To find the pressure that brings the maximum zone-centre phonon frequency without LO shift of GaAlAs2 (R3m) to 367.6 cm⁻¹ (within 0.6 cm⁻¹), I ran a series of r2SCAN calculations in VASP. My runs are limited to 0, 0.5, 1, 1.5 and 2 GPa, with nothing in between.

First I tried 0 GPa. That gives 363.8 cm⁻¹. A run at one limit of the range gave a value that is too low. The search can only move inward from there. Next comes 0.5 GPa, with a result of 366.6 cm⁻¹. The change was in the right direction, just too small, so the next run was at 1 GPa, which gives 369.5 cm⁻¹. The target of 367.6 cm⁻¹ lies between the results for 0.5 GPa and 1 GPa, which are neighbouring settings, but neither result is within the tolerance. The closer one is 0.5 GPa, with 366.6 cm⁻¹. A straight line between the two results reaches the target at about 0.67 GPa.